We screen 14 crystals of three elements for a maximum atomic spin moment of 1.36 μB, allowing 0.20 μB, with sequential PBE+U calculations in VASP 6.6.1. The following table collects the volume per atom of each candidate as obtained in earlier calculations.

| candidate | structure | volume per atom (Å³) |
|---|---|---|
| Eu2Ge5N8 | Pmn2_1 | 14.35 |
| VAgO3 | Cm | 13.14 |
| CoS2O5 | C2/c | 13.38 |
| Gd3Ni8Sb4 | Fm-3m | 17.01 |
| EuOsC2 | Cmcm | 15.74 |
| EuAl8Cu4 | I4/mmm | 15.76 |
| GdIr4Sn12 | Im-3 | 25.09 |
| Cr2S2O9 | Fdd2 | 13.68 |
| Gd2Ga2Ni3 | Pmma | 18.08 |
| Ba2Eu3Si7 | P-62m | 25.92 |
| CsEuBr3 | Pnma | 42.14 |
| V7SnO12 | P1 | 11.10 |
| SrCo7O9 | P4/mmm | 10.59 |
| LaGdP10 | P2_1/m | 21.62 |

For crystals of three elements, a larger volume per atom mostly goes with a larger maximum atomic spin moment in earlier results. We use this trend to choose the next candidate. For VAgO3, the first candidate, the calculation gives 0.00 μB. To bring the value up, we move to Gd3Ni8Sb4, which has a larger volume per atom (17.01 Å³). Its result is 6.91 μB. A linear estimate from the last two results places the target near a volume per atom of 13.90 Å³. The nearest remaining candidate, Cr2S2O9 with 13.68 Å³, yields 1.25 μB. This crystal fulfils the criterion, which concludes the search.